Finding the thickness of a film with (11-20) faces that gives In2CS (R3m) the right mean nearest-neighbour distance

To settle which thickness of a film with (11-20) faces yields a mean nearest-neighbour distance of 2.2508 Å for In2CS (R3m), within 0.0005 Å, a series of r2SCAN calculations was run in the unnamed plane-wave code. Runs are available at 5.8, 7.7, 9.6 and 11.5 Å and at no other settings.

The first run, at 9.6 Å, gives 2.2499 Å.

This result is below the target, and one run alone cannot show which way the setting should move, so the next run is made at 11.5 Å, giving 2.2511 Å.

With that, the target of 2.2508 Å is met within the tolerance, and two runs turned out to be enough.